Among 14 crystals of three elements, a crystal with a transverse speed of sound of 3.066 km/s, within 0.080 km/s, is sought. Candidates are calculated one after the other with PET-MAD-S 1.6 in UPET 0.3.1. Values of volume per atom from earlier calculations are given below for each candidate.

| candidate | structure | volume per atom (Å³) |
|---|---|---|
| GaInSe3 | P6_3/mmc | 24.893 |
| Al2CuAg2 | Immm | 15.448 |
| Al3In4As7 | C2 | 25.881 |
| VGe2Sb | R3m | 19.751 |
| In4CN3 | Pm-3m | 12.879 |
| MgSnN2 | R3m | 14.109 |
| LuYN2 | P4/mmm | 13.982 |
| YSc5N6 | C2/m | 11.854 |
| Rh2IrSn | I4/mmm | 15.118 |
| Al5RuW2 | P4/mmm | 14.786 |
| VZn6Mo | P4/mmm | 13.702 |
| Sc4AsN3 | Cm | 17.129 |
| TaNbBi2 | Imm2 | 22.934 |
| YIn5N6 | P31m | 16.018 |

In choosing candidates, use is made of earlier results for crystals of three elements, in which a lower transverse speed of sound was mostly found where the volume per atom was larger.

A first calculation was made for YSc5N6, giving 5.775 km/s.

The last result lies above the target, which points to a crystal with a larger volume per atom. TaNbBi2, at 22.934 Å³, produces 2.272 km/s.

According to a straight line through the last two results, a volume per atom of about 20.423 Å³ is needed. The nearest remaining candidate, VGe2Sb (19.751 Å³), gave 1.852 km/s.

The result for VGe2Sb moved away from the target, against the rule of thumb, so the volume per atom is evidently not all that counts. The search was continued. Since the result was too low, Al5RuW2 was chosen next for its smaller volume per atom of 14.786 Å³. A value of 3.064 km/s was obtained.

The target of 3.066 km/s is met by this crystal, so the search is ended here.